Runs with r2SCAN in the unnamed code determine the biaxial strain in the (10-10) plane at which Ti2AlC (P6_3/mmc) has a volume per atom of 14.2 Å³, within 0.1 Å³. Only the settings 0, +1.5, +3 and +4.5 % are available for this search.

The search begins at 0 %, which yields 13.9 Å³. So far the result is too low, and stretching a crystal usually gives it more volume. The next run therefore uses +3 % and yields 14.5 Å³. A linear estimate from the last two runs puts the target near +1.5 %. The run at +1.5 %, the closest setting available, gives 14.2 Å³. This meets the target: +1.5 % gives 14.2 Å³, after three runs.